Dependence of the volume per atom of MgB2 (P6/mmm) on the pressure

The question is at which pressure the volume per atom of MgB2 (P6/mmm) reaches 8.5 Å³, within 0.1 Å³. Calculations with PBEsol in the unnamed code provide the answer. Only the settings 0, 5, 10 and 20 GPa can be examined, as the runs are restricted to these values.

Starting at 10 GPa, the calculation gives 8.9 Å³.

It is known that pressure lowers the volume per atom. As the result so far was too high, the search continued with 20 GPa, yielding 8.5 Å³. That result falls within the tolerance, which brought the search to an end.